Search over biaxial strain in the (11-20) plane for a chosen mean nearest-neighbour distance of Zn3TeSeS (P3m1)

For Zn3TeSeS (P3m1), the biaxial strain in the (11-20) plane that gives a mean nearest-neighbour distance of 2.4965 Å, within 0.0030 Å, is sought with PBE calculations in GPAW. The search is limited to runs at -3, -1.5, 0, +1.5 and +3 %.

Starting at 0 % gives 2.4661 Å. So far the result is too low, and stretching a crystal usually moves its atoms apart. The search therefore moves to +1.5 %: 2.4819 Å. On a straight line through the last two points, the target lies at about +2.9 %. A run at the nearest setting, +3 %, gives 2.4964 Å. That meets the target of 2.4965 Å within tolerance. The search stops here, after three runs.